Screening crystals of three elements for a prescribed minimum direct gap

Which of the 15 crystals of three elements has a minimum direct gap of 1.636 eV? A result within 0.100 eV is accepted, and the minimum direct gap is obtained for each candidate separately from PBE calculations in Quantum ESPRESSO 7.5.

Earlier calculations give the formation energy of the candidates, which is tabulated below.

```
candidate                  formation energy (eV/atom)
Fe2PbO4 (Ama2)                                  -1.15
BaLiF3 (cubic perovskite)                       -3.49
GaAlN2 (P4/mmm)                                 -0.56
PbZrO3 (Pnma)                                   -2.48
TiSi3O8 (P3)                                    -2.84
Li6HgO4 (P4_2/nmc)                              -1.54
Al3AsP2 (Pmn2_1)                                -0.58
AlGaO3 (I4/mcm)                                 -1.97
Sr2CdP2 (Ibam)                                  -0.86
MgZrN2 (R-3m)                                   -1.38
Al5As4P (R3m)                                   -0.51
AlSbO4 (P6_3mc)                                 -1.78
GaIn2P3 (C222_1)                                -0.29
LaAsO4 (Cmc2_1)                                 -2.14
MgHgS2 (R3m)                                    -0.77
```

Earlier results for crystals of three elements show that those with a higher formation energy mostly have a smaller minimum direct gap. This is used to guide the choice of the next candidate.

The search is begun with MgHgS2, for which 0.691 eV is obtained.

This is too low, so a crystal with a lower formation energy is taken next: MgZrN2, whose formation energy is -1.38 eV/atom. It gives 2.078 eV.

A straight line through the last two results puts the target at a formation energy of about -1.19 eV/atom. Of the remaining candidates, Fe2PbO4 comes nearest (-1.15 eV/atom), and it gives 1.657 eV.

This result is within the tolerance of the target, so the search among the crystals is complete.